### Tuning the minimum direct gap of AlN (wurtzite) by biaxial strain in the (10-10) plane

We determine the biaxial strain in the (10-10) plane at which the minimum direct gap of AlN (wurtzite) reaches 5.51 eV, within 0.01 eV, using G0W0@PBE calculations in VASP. All structures used here were relaxed beforehand with PBE. Calculations are available only at -1, -0.5, 0, +0.5 and +1 %.

The first run, at 0 %, gives 5.63 eV.
The value is too high. One run cannot indicate the direction, so we add a second run at +1 %, which gives 5.51 eV.
With this, the search for 5.51 eV is complete after two runs.